At which pressure does the mean nearest-neighbour distance of CaMg2Bi2 (P-3m1) come to 2.93 Å, within 0.01 Å? Calculations with LDA, run in GPAW, are used to settle this. The available settings are 0, 1, 2 and 4 GPa, and runs at any other setting are not possible.

The first run, at 0 GPa, gives 2.95 Å. The latest result is too high. The next setting is taken from the side indicated by the fact that pressure usually brings the atoms closer together, so the search proceeds to 2 GPa, where the value is 2.91 Å. The linear estimate from the last two runs is about 1.0 GPa. Taking the nearest available setting, 1 GPa, the calculation gives 2.93 Å. This meets the target within the allowed tolerance, and the search ends with three runs in total.